BaO (NiAs type): setting the band gap by adjusting the biaxial strain in the (10-10) plane

You wanted to know what biaxial strain in the (10-10) plane brings the band gap of BaO (NiAs type) to 2.39 eV, give or take 0.01 eV. I ran PBEsol calculations in FLEUR to find out. Bear in mind that the structures were relaxed with a different method, HSE06, before these runs. Bear in mind that the only settings available for runs are -3, -2, -1 and 0 %.

To begin with I did a run at −1 % and got 2.43 eV.

Too high, then, though from one point there's no telling which way to go. I therefore did a second run at −2 %, which came out at 2.39 eV. That falls within the tolerance, so no further runs were needed.